The task: find one of 14 crystals that contain aluminium whose volume per atom is 29.32 Å³, within 0.80 Å³. We calculate candidates one by one with r2SCAN in the unnamed code.

The mean atomic mass of every candidate is already known. The table lists it.

| candidate | mean atomic mass (u) |
|---|---|
| AlSb (zinc blende) | 74.4 |
| AlNi (Cmmm) | 42.8 |
| Ti3Al5 (P4/mmm) | 34.8 |
| Al3Cu2 (P-3m1) | 41.6 |
| AlBP2 (P-4m2) | 24.9 |
| AlB2P3 (P3m1) | 23.6 |
| AlB2N3 (I-4m2) | 15.1 |
| Al2Cu (I4/mcm) | 39.2 |
| Al3BP4 (P-43m) | 27.0 |
| Al3GaSb4 (I-42m) | 79.7 |
| ScAl3N4 (Cm) | 22.7 |
| Al3Sb2P (Imm2) | 59.2 |
| Al4SbP3 (P-4m2) | 40.3 |
| Al3GaO6 (R3) | 24.7 |

Earlier results for crystals that contain aluminium show that those with a higher mean atomic mass mostly have a larger volume per atom. We use this to guide the choice.

We start with Al4SbP3. The result is 22.53 Å³.

Too low. Al3Sb2P has a higher mean atomic mass, 59.2 u. Its result is 26.14 Å³.

A straight line through the two latest results points to a mean atomic mass near 75.8 u. The remaining candidate closest to this is AlSb (74.4 u). The calculation yields 29.46 Å³.

So this crystal is the one we want. The search ends.